The task: among 11 crystals of space group I-4m2 that contain selenium, find one whose formation energy is -0.15 eV/atom, within 0.03 eV/atom. We run r2SCAN in VASP 6.6.1 for one crystal at a time. First, the mean nearest-neighbour distance of every candidate. Earlier calculations give these values:

| candidate | mean nearest-neighbour distance (Å) |
|---|---|
| RbCd2AsSe | 2.76 |
| GeSb2Se4 | 2.82 |
| Mg5SeS4 | 2.46 |
| Cd5Se2S3 | 2.58 |
| Hg5Se2S3 | 2.61 |
| Zn5SeS4 | 2.35 |
| ZnCd2SeS2 | 2.47 |
| CdHgTeSe | 2.72 |
| Pb4TeSeS2 | 2.99 |
| Zn2CdSeS2 | 2.40 |
| Hg5Te4Se | 2.80 |

We can lean on earlier results for crystals of space group I-4m2 that contain selenium. In those, crystals with a larger mean nearest-neighbour distance mostly had a higher formation energy. The choice follows this trend. The first candidate is Cd5Se2S3. Its formation energy comes out as -0.77 eV/atom. We are below the target. So we look for a larger mean nearest-neighbour distance. GeSb2Se4, at 2.82 Å, gives -0.14 eV/atom. It meets the target within the tolerance. We have found our crystal.